Which of the films that contain gallium meets the ionisation energy target

The question is which of 12 films that contain gallium reaches an ionisation energy of 4.5 eV, within 0.1 eV. Candidates are calculated one after another using PW91 in GPAW 26.7.0. These calculations use structures previously relaxed with PBEsol. Band gap of each candidate, from earlier calculations:

```
candidate         crystal structure    film  band gap (eV)
ScGaN2(11-20)                  P3m1  10.1 Å          1.954
GaSb(10-10)                wurtzite  14.9 Å          0.431
AlGa2InS6(010)                   Cm   3.7 Å          1.515
GaInAs2(100)                 Pmn2_1   8.3 Å          1.057
Ga5InN6(10-10)                 P31m  14.6 Å          1.566
Ga2PN(100)                   Pmn2_1   7.0 Å          1.966
AlGa2In2As5(010)                 Cm   8.2 Å          1.190
GaInSbP(11-20)                  R3m   4.2 Å          1.569
AlGaO3(11-20)                   R-3   4.9 Å          2.063
Ga2InAs2P(11-20)               P3m1   4.0 Å          1.701
GaIn2As3(100)                  Imm2   8.4 Å          0.963
GaInO3(0001)                    R-3  18.8 Å          1.767
```

The choice follows earlier results for films that contain gallium: those with a larger band gap mostly have a higher ionisation energy as well.

Ga2PN(100) is calculated first and gives 5.6 eV. That is too high, so the next candidate should have a smaller band gap: GaInAs2(100), with 1.057 eV, which gives 5.0 eV. The value lies above the target. A smaller band gap is called for, and GaIn2As3(100), at 0.963 eV, gives 4.9 eV. Since the value is too high, GaSb(10-10) is tried next for its smaller band gap of 0.431 eV. It gives 4.5 eV. This is the crystal sought, and the search ends.